# Finding the biaxial strain in the (001) plane that gives SiGeO4 (P-42_1m) a chosen volume per atom

Using rigid-ion Morse in LAMMPS 22 Jul 2025, I searched for the biaxial strain in the (001) plane at which SiGeO4 (P-42_1m) has a volume per atom of 8.79 Å³, with a tolerance of 0.01 Å³. Because the available runs cover just -0.8, 0, +0.8 and +1.6 %, the question can only be answered to the resolution of these settings.

A first run was made at 0 %, and the result is 8.88 Å³. It is known that stretching a crystal usually gives it more volume. As the result up to this point was too high, this pointed towards -0.8 %, which gave 8.79 Å³. This lies close enough to the target of 8.79 Å³, and the search was therefore stopped after two runs.